This search asks which of 11 crystals that contain oxygen reaches a minimum direct gap of 0.413 eV, with a tolerance of 0.100 eV. The calculations use PBE in the unnamed plane-wave code and treat the candidates one by one.

Before we start, it helps to look at what earlier calculations tell us. The following table gives the formation energy for each candidate.

```
candidate   structure  formation energy (eV/atom)
Be3HgO4         I-42m                       −1.84
ZrGa2WO8         Amm2                       −2.13
BaSrHfPbO6       Pmm2                       −2.46
LuYAl2O6       P4/mmm                       −3.11
Ba3Zr2SnO9       Cmmm                       −2.93
Mg4SiGeO8         I-4                       −2.52
Ba2HfTiO6       Fm-3m                       −3.21
Zn2In2CdO6        R3m                       −1.34
GaBiO3           R-3c                       −1.41
TiO2         fluorite                       −2.74
CoAgO2       P6_3/mmc                       −0.77
```

For crystals that contain oxygen, earlier results suggest that a higher formation energy usually goes together with a smaller minimum direct gap. This gives us a useful hint about which candidate to try next.

Our first choice is GaBiO3. Its minimum direct gap turns out to be 2.527 eV. The result is too high. Following our rule, we turn to CoAgO2, which has a higher formation energy of −0.77 eV/atom, and obtain 0.469 eV. Since this result falls within the tolerance, we have found the crystal that matches 0.413 eV, after two runs.